The biaxial strain in the (110) plane that gives CuAuSn (I4/mmm) a chosen mean nearest-neighbour distance

Task: find the biaxial strain in the (110) plane at which the mean nearest-neighbour distance of CuAuSn (I4/mmm) reaches 2.655 Å, within 0.002 Å. Calculations with PET-MAD-S 1.6 in UPET answer this. At -4.5, -3, -1.5 and 0 % a run is possible, and at no other setting.

A first calculation at 0 % returns 2.692 Å. So far the result is too high, and stretching a crystal usually moves its atoms apart. That points to -3 %, which gives 2.662 Å. Right direction, too short a step. Moving on to -4.5 % gives 2.656 Å. That is within the tolerance of the target, so the search ends.